## Locating the pressure that yields a desired density for NaLiNb2Se6 (R32)

This section locates the pressure at which the calculated density of NaLiNb2Se6 (R32) equals 4.957 g/cm³, within 0.020 g/cm³. All runs use PBE in GPAW. Only the settings 0, 1.5, 3 and 6 GPa are admissible for the calculations.

A first calculation at 3 GPa returns 5.077 g/cm³. The value obtained so far is too high. It is known that pressure raises the density, so the search moves to 0 GPa and obtains 4.842 g/cm³. The last two results, joined by a straight line, meet the target at roughly 1.5 GPa. At 1.5 GPa, the nearest setting, the calculation yields 4.964 g/cm³. The search is complete after three runs, since this value matches the target within the tolerance.